For NiRuSiGe (P2_1/m), the biaxial strain in the (010) plane is sought at which the density equals 7.71 g/cm³ to within 0.02 g/cm³. The runs were made in UPET 0.3.1 with PET-OMat-S. Calculations can be carried out only at the following settings: 0, +1.5, +3 and +4.5 %.

A first run was made at +1.5 %, giving 7.79 g/cm³. The result so far is too high. Given that stretching a crystal usually lowers its density, the appropriate next setting is +4.5 %, and the value obtained with it is 7.54 g/cm³. The linear estimate based on the last two runs is about +2.5 %. Since +3 % is the nearest available setting, it was chosen, giving 7.67 g/cm³. Between the neighbouring settings +1.5 % and +3 %, the results pass the target of 7.71 g/cm³, yet neither is within the tolerance. It is estimated by linear interpolation that the target is reached at about +2.5 %. The closest value obtained is 7.67 g/cm³, with +3 %.

A summary of all runs is given below, arranged in the order of their execution.

\begin{tabular}{lr}
\hline
strain (\%) & density (g/cm³) \\
\hline
1.5 & 7.79 \\
4.5 & 7.54 \\
3 & 7.67 \\
\hline
\end{tabular}